# Search over biaxial strain in the (010) plane for a target mean nearest-neighbour distance in TaNbAsP (Imm2)

Using r2SCAN in GPAW, we searched for the biaxial strain in the (010) plane that brings the mean nearest-neighbour distance of TaNbAsP (Imm2) to 2.550 Å, with a tolerance of 0.003 Å. The set of settings we were able to run comprises -3.6, -2.4, -1.2 and 0 % and nothing else.

A first run at -1.2 % yielded 2.544 Å.

Since stretching a crystal usually moves its atoms apart, and the value found so far was too low, the search shifted to 0 %, where the result was 2.557 Å. The search ended without a setting that meets the tolerance. The target of 2.550 Å lies between the results for the neighbouring settings -1.2 % and 0 %, but neither comes close enough, and the nearer of the two is -1.2 % with 2.544 Å. A straight line between the two results reaches the target at about -0.6 %.